Finding the pressure that gives La2HfPbO6 (R-3) the required mean nearest-neighbour distance

This search finds the pressure that brings the mean nearest-neighbour distance of La2HfPbO6 (R-3) to 2.200 Å, with a tolerance of 0.002 Å. All runs were done with PET-OMat-S in UPET 0.3.1. Keep in mind that the calculations are available at 0, 1.5, 3 and 6 GPa and at no other settings.

Run 1 is at 3 GPa and yields 2.182 Å.
At this point the result is too low. It is known that pressure usually brings the atoms closer together. Following that, the next run uses 0 GPa, and the value there is 2.200 Å.
This is acceptably close to the target of 2.200 Å, so the search is complete.